Among 10 crystals of four elements, one with a band gap on the k-point mesh of 1.22 eV within 0.08 eV is sought. PBE+U calculations in VASP, one candidate at a time. A gap below 0.1 eV counts as zero.

Candidates and their known mean atomic mass:

```
candidate     structure  mean atomic mass (u)
SmEuCuS3           Pnma                 77.01
Sr3CoMo2O9         Cmcm                 43.85
Rb2NiAs2O7     P2_12_12                 40.96
Ba2YMn4O8          Cmmm                 47.42
Rb2V2CrO7       P-42_1m                 36.40
Mn2Ge4Pb3O14       P321                 54.17
BaAl2Ni2O7          P-1                 35.06
NaCaCoF6           C2/c                 26.22
Cr8Cd3NiO16          Cm                 38.14
TaNbFe2O8          Imm2                 42.79
```

Earlier results for crystals of four elements show that a higher mean atomic mass mostly goes with a smaller band gap on the k-point mesh. This guides the choice of candidates. Ba2YMn4O8 first. Its band gap on the k-point mesh comes out as 0.00 eV. Since the target is undershot, the next candidate is NaCaCoF6, whose mean atomic mass is lower at 26.22 u, and it returns 2.12 eV. A straight line through the last two results puts the target at a mean atomic mass of about 35.22 u. Nearest among those left is BaAl2Ni2O7 (35.06 u), giving 1.23 eV. This crystal is the one looked for, and the search ends here.